Which of the 13 films that contain aluminium has an electron affinity of 3.709 eV, to within 0.030 eV? The electron affinity is calculated for one candidate at a time with PBEsol in GPAW. Before these calculations, all structures had been relaxed with PBE. For reference, the table below lists the band gap of every candidate, taken from earlier calculations.

```
candidate          crystal structure                     film  band gap (eV)
AlGaInN3(100)                      –  10 Å, Ga at the surface          1.030
AlGa2InP4(010)                    Cm                    4.0 Å          1.989
Al5In2N7(11-20)                    –  11 Å, In at the surface          1.289
Al2GaAs3(100)                      –  10 Å, As at the surface          0.776
AlGaIn2P4(11-20)                P3m1                    8.1 Å          1.763
Al8SiGeC4(11-20)                   –   7 Å, Ge at the surface          0.249
Ga3AlN4(10-10)                     –  11 Å, Al at the surface          1.650
Al6Ga4Sb5As5(100)                  –   8 Å, Sb at the surface          0.551
Al4SiC2(11-20)                     –   7 Å, Si at the surface          0.285
GaAlP2(11-20)                   P3m1                    7.8 Å          1.776
GaAlN2(11-20)                      –   8 Å, Ga at the surface          2.065
Al5GaAs6(10-10)                 P31m                   18.2 Å          1.244
AlGaO3(0001)                     R-3                   17.9 Å          3.565
```

The choice of candidate is guided by earlier results for films that contain aluminium: in these, the band gap and electron affinity mostly move in opposite directions, so a larger band gap points to a smaller electron affinity.

The calculation for Al4SiC2(11-20), the first candidate, yields an electron affinity of 3.858 eV.

Too high. The next choice is Al6Ga4Sb5As5(100), whose band gap of 0.551 eV is larger, and it yields 4.091 eV.

This goes against expectation: Al6Ga4Sb5As5(100) brings the value further from the target, so factors other than the band gap play a part. The search proceeds. As the value exceeds the target, a crystal with a larger band gap is chosen next. This is Al5In2N7(11-20), at 1.289 eV, and the result is 3.884 eV.

A linear estimate from the last two results suggests a band gap of roughly 1.913 eV. The nearest remaining candidate is AlGa2InP4(010), at 1.989 eV, which yields 3.802 eV.

As the value exceeds the target, a crystal with a larger band gap is chosen next. This is GaAlN2(11-20), at 2.065 eV, and the result is 3.695 eV.

This crystal meets the target of 3.709 eV, which concludes the search after five runs.